### Search among crystals of four elements for a target volume per atom

Goal: find among 17 crystals of four elements a crystal whose volume per atom is 12.09 Å³, within 0.70 Å³. Each candidate was calculated separately with PET-OMAD-S+D3(BJ) in UPET 0.3.1. The table below gives the known mean atomic mass of each candidate.

| candidate | structure | mean atomic mass (u) |
|---|---|---|
| CdAu2SiTe4 | I-42m | 130.6 |
| Na2SrV4O12 | P4/nbm | 27.9 |
| Al2InSb2As | I-4m2 | 81.2 |
| Mg2ZnCdS4 | P3m1 | 44.3 |
| WMoSe2S2 | P3m1 | 83.6 |
| BiSb5Te6Se3 | Cm | 121.4 |
| HfTiPb2O6 | I4mm | 73.7 |
| Mg4AsBr3Cl2 | P-62m | 48.3 |
| Zn2GeSnN4 | Pc | 47.3 |
| Cd5Te2Se2S | R3m | 100.7 |
| WMoTe2S2 | Cm | 99.9 |
| Sr6ZnRu2O12 | C2/m | 46.9 |
| Zn5TeSeS3 | Imm2 | 63.0 |
| LaTa3Pb3O12 | R3m | 78.7 |
| Al4GaInN6 | R3 | 31.4 |
| Al4TeSeS2 | P3m1 | 47.3 |
| Nb2PbBi2O9 | I4/mmm | 68.2 |

Earlier results had shown that, for crystals of four elements, the mean atomic mass and volume per atom mostly rise together, a higher mean atomic mass going with a larger volume per atom. This informed the choice.

A first calculation for BiSb5Te6Se3 gave 28.33 Å³. Since the result was too high, we chose Zn2GeSnN4, with a lower mean atomic mass (47.3 u). Its result was 12.10 Å³. This crystal met 12.09 Å³, which ended the search after two runs.